# Biaxial strain in the (0001) plane as a control on the strain normal to the plane of ScInN2 (R-3m)

This section traces a search for the biaxial strain in the (0001) plane at which the strain normal to the plane of ScInN2 (R-3m) equals 0.8 %, within 0.1 %, based on PET-OMAD-S calculations performed in UPET. It should be kept in mind that the calculations were restricted to -2, -1, +1 and +2 %.

At −1 %, the initial run returns 0.6 %.

The current value is too low, and the physics offers a clear guide here: a crystal that is stretched in a plane usually gets thinner across it. Following this, the search turns to −2 %, where the value is 1.2 %. Between the adjacent settings −2 % and −1 %, the results enclose the target of 0.8 %, but each lies outside the tolerance, so no setting qualifies. The closest result, 0.6 %, comes from −1 %. A linear estimate puts the crossing at about −1.3 %.